# Crystals that contain yttrium: selection by maximum zone-centre phonon frequency without LO shift

Among 8 crystals that contain yttrium, one is sought whose maximum zone-centre phonon frequency without LO shift equals 597.4 cm⁻¹ within 10.0 cm⁻¹. Each candidate is calculated in turn with AM05 in SIESTA 5.4.2. Values of the volume per atom for the candidates are known from earlier calculations and are collected below.

| candidate | volume per atom (Å³) |
|---|---|
| YS (rock salt) | 20.403 |
| YGaN2 (P-4m2) | 14.651 |
| Y3InN (Pm-3m) | 21.776 |
| YGaP2 (P-4m2) | 25.372 |
| YGaAs2 (P-4m2) | 28.149 |
| YSn3 (Cu3Au type) | 25.184 |
| YMg (CsCl type) | 26.797 |
| BaYO3 (Imma) | 16.656 |

For crystals that contain yttrium, earlier results show a general trend: where the volume per atom is larger, the maximum zone-centre phonon frequency without LO shift is mostly lower. This trend guides the choice.

1. The search begins with YS, and the calculation gives 298.4 cm⁻¹.
2. This is too low, so the next candidate should have a smaller volume per atom: YGaN2, with 14.651 Å³. It gives 597.2 cm⁻¹.

This crystal meets the target of 597.4 cm⁻¹ within the tolerance, and the search ends after two runs.